The task is to find the biaxial strain in the (001) plane at which KCdSb (P4/nmm) has a mean nearest-neighbour distance of 3.161 Å. A deviation of 0.002 Å is allowed. Each run uses PET-MAD-S 1.6 in UPET. The calculations can be done only at -3, -2, -1 and 0 %.

We begin with 0 %. This gives 3.175 Å. So far the result is too high. Since stretching a crystal usually moves its atoms apart, we move to -1 %. The result is 3.161 Å. This value is close enough to the target. No further runs are needed.